At which biaxial strain in the (0001) plane does BN (P6_3/mmc) have a density of 2.361 g/cm³, within 0.008 g/cm³? This is determined with rev-vdW-DF2 calculations in VASP. Calculations can be set up at -2.25, -1.5, -0.75 and 0 % and at no other settings.

The search begins at 0 %, with a result of 2.307 g/cm³. The current value is too low, and stretching a crystal usually lowers its density. The search therefore moves to -0.75 %. The result there is 2.345 g/cm³.

Continuing in the same direction to -1.5 % gives 2.384 g/cm³. Look at -1.5 % and -0.75 %. No other setting lies between them. The target of 2.361 g/cm³ falls between their results. But both results miss the tolerance. So the search ends with -0.75 % as the closest, at 2.345 g/cm³. Drawing a straight line between the two results gives about -1.06 %.